### Search over the pressure for a desired change in volume per atom of YB6 (Pm-3m)

This search looks for the pressure that brings the change in volume per atom of YB6 (Pm-3m) to -5.11 %, with a tolerance of 0.20 %, using r2SCAN calculations run in the unnamed code. The calculations are restricted to the following settings: 2.5, 5, 7.5 and 10 GPa.

The first run, at 2.5 GPa, gives -1.35 %. With the first run at the extreme setting and its value too high, there is no room to move outward. The search proceeds with 5 GPa and obtains -2.63 %.

A straight line through the last two runs reaches the target at about 9.8 GPa. The nearest available setting is 10 GPa, which gives -4.97 %. This lies within the tolerance, which completes the search.